This section searches 10 crystals that contain antimony for one with a maximum zone-centre phonon frequency without LO shift of 721 cm⁻¹. A deviation of 20 cm⁻¹ is allowed. Each candidate is calculated separately with PET-OMat-S in UPET.

Earlier calculations give the mean nearest-neighbour distance for every candidate. We collect them in the following table.

| candidate | mean nearest-neighbour distance (Å) |
|---|---|
| B6Sb5P (P3m1) | 2.20 |
| BSbP2 (P-4m2) | 2.20 |
| In2AuSb3 (Imm2) | 2.75 |
| InNi4Sb (P-6m2) | 2.52 |
| AlGa3Sb2P6 (P1) | 2.43 |
| BiSbTe2Se (Imm2) | 3.01 |
| Al2InSbAs2 (P3m1) | 2.54 |
| GaAg3Pd3Sb (R3m) | 2.72 |
| Al2Sb2AsP3 (Amm2) | 2.46 |
| Al2SbP (R3m) | 2.47 |

The choice of candidate follows earlier results. For crystals that contain antimony, the maximum zone-centre phonon frequency without LO shift mostly falls as the mean nearest-neighbour distance rises. The search begins with BiSbTe2Se. Its maximum zone-centre phonon frequency without LO shift is 148 cm⁻¹. The last result is below the target. So I looked for a smaller mean nearest-neighbour distance. Al2Sb2AsP3 has a mean nearest-neighbour distance of 2.46 Å and gives 430 cm⁻¹. The result falls short of the target. The next crystal needs a smaller mean nearest-neighbour distance. B6Sb5P fits this with 2.20 Å. Its result is 724 cm⁻¹. This crystal meets the target. No further candidates need to be checked.